The question here is which of 10 crystals of space group R3m that contain sulfur has a density of 4.9 g/cm³, within 0.2 g/cm³. We calculate the density one candidate at a time with PET-OMat-S in UPET 0.3.1.

The mean atomic mass is known for each crystal on the list:

```
candidate	mean atomic mass (u)
CaAlSbS	55
Pb4TeSe2S	143
Zr4SeS7	56
Zn3Cd2SeS4	63
CdHgSeS	106
AgSbS2	73
CaMgSO	28
ZnHgS2	83
CdPb3Se2S2	120
Mg5Se4S	47
```

We can use a trend from earlier results: among crystals of space group R3m that contain sulfur, the mean atomic mass and the density mostly rise together. So when the density should be higher, we pick a candidate whose mean atomic mass is higher.

Starting with CdPb3Se2S2, the density is 7.4 g/cm³. Too high. AgSbS2, whose mean atomic mass is 73 u, is lower in mean atomic mass and gives 5.0 g/cm³. That settles it: this is the crystal we were looking for, found after two runs.